**Minimum direct gap of Sc2TeSe2 (single layer) as a function of biaxial strain in its plane**

For Sc2TeSe2 (single layer), the minimum direct gap depends on the biaxial strain in its plane. Using HSEsol in the unnamed plane-wave code, we search for the biaxial strain in its plane that gives 2.386 eV, within 0.007 eV. The crystal structures were relaxed beforehand with PBEsol. Consider only 0, +1.2, +2.4 and +3.6 %, since runs at any other setting are not possible here.

We begin at 0 % and obtain 2.290 eV. At the outermost setting the value is too low. The remaining candidates all lie on one side, and the next is +1.2 %. This run gives 2.341 eV.

Drawing a straight line through the last two results puts the target near +2.3 %. The closest setting available is +2.4 %. It gives 2.385 eV. This meets the target of 2.386 eV within the tolerance. The search ends after three runs.